This section determines the pressure that brings the lattice parameter c of AlCoAg2 (P4/mmm) to 3.9891 Å, to within 0.0030 Å, using PBEsol as implemented in VASP 6.6.1. Calculations are available only at the settings 0, 2, 4 and 6 GPa.

The first run, at 6 GPa, gives 3.9485 Å. At this stage the value was too low. It is known that pressure usually shortens the lattice parameters. The search therefore turned to 4 GPa, and the result was 3.9678 Å. A linear estimate from the last two results places the target near 1.8 GPa. The closest setting that can be used is 2 GPa, and it yields 3.9885 Å. This meets the target of 3.9891 Å within the tolerance, and the search concludes after three runs.